The biaxial strain in the (001) plane at which BaSrTi2O6 (Fm-3m) reaches a chosen minimum direct gap

Problem: find the biaxial strain in the (001) plane for which the minimum direct gap of BaSrTi2O6 (Fm-3m) is 3.755 eV, within 0.006 eV. Method: calculations with GLLB-SC, carried out in GPAW. The geometry of each crystal was taken from a previous relaxation with r2SCAN. Calculations can only be carried out at the following settings: -0.75, 0, +0.75 and +1.5 %.

The search begins with a run at 0 %, which gives 3.803 eV. The value lies above the target, but from one run we cannot tell which way to move. A run at -0.75 % gives 3.812 eV. That step was in the wrong direction. On the other side, at +1.5 %, the result is 3.700 eV. The target lies between the results at 0 % and +1.5 %, so the next run is at +0.75 %, between the two. It gives 3.755 eV. No more runs are needed, since this result is within the tolerance of the target.